Which of these 14 crystals of two elements has a maximum zone-centre phonon frequency without LO shift of 185 cm⁻¹, within 10 cm⁻¹? We find out by calculating one candidate after another with PBE in GPAW 26.7.0.

Here is the mean nearest-neighbour distance of each candidate, known from earlier calculations:

| candidate | mean nearest-neighbour distance (Å) |
|---|---|
| NiAg3 (I4/mmm) | 2.82 |
| SnS2 (Fd-3m) | 2.60 |
| AgBr (rock salt) | 2.92 |
| K3Sb (P6_3/mmc) | 3.56 |
| Si7Ge (P-4m2) | 2.38 |
| InAs (wurtzite) | 2.67 |
| InAs (zinc blende) | 2.67 |
| In2S3 (R-3c) | 2.59 |
| HgSe (zinc blende) | 2.72 |
| SiGe3 (P3m1) | 2.45 |
| Si3Sn (P-4m2) | 2.46 |
| Al3Cu (P4/mmm) | 2.67 |
| TaRu (CsCl type) | 2.75 |
| AlW (WC type) | 2.77 |

In earlier results for crystals of two elements, mean nearest-neighbour distance and maximum zone-centre phonon frequency without LO shift mostly move in opposite directions: a larger mean nearest-neighbour distance, a lower maximum zone-centre phonon frequency without LO shift. That tells us where to look. We start with Si7Ge, which gives 493 cm⁻¹. Too high. So next a crystal with a larger mean nearest-neighbour distance: AgBr, whose mean nearest-neighbour distance is 2.92 Å. It gives 69 cm⁻¹. A linear estimate puts the required mean nearest-neighbour distance at about 2.77 Å. Among the remaining crystals AlW, at 2.77 Å, is nearest. Its result is 366 cm⁻¹. On a straight line through the last two points, the target needs a mean nearest-neighbour distance of roughly 2.86 Å. Nearest among those left: NiAg3, at 2.82 Å. It gives 187 cm⁻¹. This is the crystal that was sought, with a value matching 185 cm⁻¹.